Locating the share of P replaced by As at which AlIn5P6 (Pmm2) attains a given density

Using r2SCAN in GPAW, we determined the share of P replaced by As required for the density of AlIn5P6 (Pmm2) to equal 5.337 g/cm³ within 0.050 g/cm³. Runs are available at 0, 33.3, 66.7, 83.3 and 100 % and at no other settings.

The first calculation, at 0 %, gave 4.406 g/cm³. The result at the limiting setting was too low, which left a single direction open for the search. The value obtained with 33.3 % was 4.736 g/cm³. The last two results, joined by a straight line, point to about 94 %. A calculation at the nearest available setting, 100 %, gave 5.318 g/cm³. The result is within the tolerance, and no further runs were needed. In total the search took three runs.